# Pressure required for a target band gap in H11C16N3 (P-1)

This search finds the pressure for which H11C16N3 (P-1) reaches a band gap of 2.222 eV, with a tolerance of 0.020 eV. Runs use HSE06+D3 in VASP. Only the following settings are available for runs: 0, 1, 2, 3 and 4 GPa.

Run 1 is at 0 GPa: 2.605 eV. The first run already used a setting at the end of the range, and its value came out too high. That leaves only the settings on one side of it, so the next run uses 1 GPa. It gives 2.468 eV. From a straight line through the last two points, the target lies near 2.8 GPa. At 3 GPa, the nearest setting, the result is 2.301 eV. A straight-line estimate gives about 3.9 GPa. The nearest setting, 4 GPa, yields 2.219 eV. The target is met within the tolerance, which ends the search.